Target: a band gap of 2.10 eV for SiGe (zinc blende), give or take 0.07 eV. The setting to find is the thickness of a hydrogen-capped film with (110) faces. Calculations are done with PBEsol in GPAW. The available settings are 3.9, 7.8, 11.7 and 15.7 Å. There are no runs at any other setting.

We start at 15.7 Å. That gives 0.77 eV.

We started at one end of the settings and landed too low. So the search continues on the only side left, with 7.8 Å, giving 1.14 eV.

That moved toward the target without reaching it. The next run, further on at 3.9 Å, gives 2.09 eV.

That meets the target of 2.10 eV within the tolerance, which ends the search.